Task: find, among 12 crystals of space group Cm, a crystal whose formation energy is −1.5483 eV/atom (tolerance 0.0900 eV/atom). Method: r2SCAN, program: VASP, one candidate per run. The table gives the mean nearest-neighbour distance of the candidates, taken from earlier calculations.

\begin{tabular}{lr}
\hline
candidate & mean nearest-neighbour distance (Å) \\
\hline
AlGa4Sb2As3 & 2.498 \\
CdHgPbTe2Se & 2.774 \\
AlGaIn3AsP4 & 2.433 \\
AlGa2InO6 & 1.855 \\
Al4Ga2AsP5 & 2.371 \\
CaMg2CdO4 & 2.025 \\
Y3Sc2BN6 & 2.015 \\
Ga2InSb2As & 2.569 \\
AlGa2InAs4 & 2.471 \\
Au3SiSn3 & 2.672 \\
AlGaIn3As3P2 & 2.473 \\
LaY2Al3O9 & 1.898 \\
\hline
\end{tabular}

In earlier results for crystals of space group Cm, the mean nearest-neighbour distance and the formation energy mostly rise together: a larger mean nearest-neighbour distance, a higher formation energy. This trend guides the search among the candidates.

We start with AlGa4Sb2As3. The result is −0.3664 eV/atom. To lower the result, Y3Sc2BN6 is taken next, with a smaller mean nearest-neighbour distance of 2.015 Å. It gives −1.5708 eV/atom. The result is within the tolerance, so this is the crystal that was looked for.